## Screening crystals that contain hafnium by density

This part looks for a crystal among 12 crystals that contain hafnium whose density is 8.39 g/cm³, with a tolerance of 0.10 g/cm³. Candidates are calculated one after the other with rev-vdW-DF2, using VASP.

For every candidate, the mean atomic mass is already available, as shown below.

| candidate | structure | mean atomic mass (u) |
|---|---|---|
| HfTaNbSe6 | P3m1 | 102.91 |
| MgHf2GeO6 | R3 | 54.99 |
| HfCl4 | P2/c | 64.06 |
| Hf3WTe8 | Imm2 | 145.01 |
| HfSi4Ge4C | R3m | 59.34 |
| Zr3HfSi4 | Pm | 70.56 |
| HfPbO3 | P4mm | 86.74 |
| Hf4Ge3Sn2C3 | P3m1 | 100.44 |
| Hf3TiSe8 | P-3m1 | 101.26 |
| HfSeS | C2/m | 96.51 |
| HfWTe3S | P3m1 | 129.53 |
| HfSeS | P2/m | 96.51 |

For crystals that contain hafnium, previous calculations suggest that a higher mean atomic mass usually goes together with a higher density. The search made use of this trend. The search starts with HfSeS (C2/m), which gives 6.80 g/cm³. Since the result is below the target, a crystal with a higher mean atomic mass is chosen next. This is HfTaNbSe6, whose mean atomic mass is 102.91 u, and it gives 7.55 g/cm³. The result lies below the target, so HfWTe3S is tried next, as its mean atomic mass is higher (129.53 u). It gives 8.41 g/cm³. This matches the target of 8.39 g/cm³ within the tolerance, so the search among the crystals ends here.